The question for this entry: which of 11 crystals of space group I-4 has a band gap of 3.60 eV, within 0.20 eV? We calculate the band gap with PBEsol in VASP, one candidate at a time. We did not relax the structures again here. They come from an earlier relaxation with PBE.

The table below lists the mean atomic mass of each candidate, which is already known.

```
candidate   mean atomic mass (u)
BaCuSnTe4                  118.6
BaSrRuSnO6                  54.1
Li2ZnSnSe4                  64.2
GaCuBTe4                    93.5
AlCuSiSe4                   62.1
SiSnS4                      45.8
InTlCu2Se4                  95.3
AlAsO4                      27.7
BaCoSnTe4                  117.9
SrCaW2O8                    51.9
ScPO4                       23.3
```

Among crystals of space group I-4, a higher mean atomic mass mostly goes with a smaller band gap, according to earlier results. This tells us where to look first.

We begin with AlCuSiSe4 and obtain 1.60 eV.

Since we fell short, we look for a lower mean atomic mass. AlAsO4, at 27.7 u, gives 4.11 eV.

From the two latest results, a straight line gives a mean atomic mass of roughly 34.7 u. Among those left, SiSnS4 is nearest with 45.8 u, and its result is 2.18 eV.

No crystal was found in this search. The rule we followed, read together with the values calculated so far, puts the mean atomic mass of the wanted crystal between 27.7 u and 45.8 u. We have no untried candidate in that interval, so the search stops. Of everything computed, AlAsO4 came nearest, with 4.11 eV.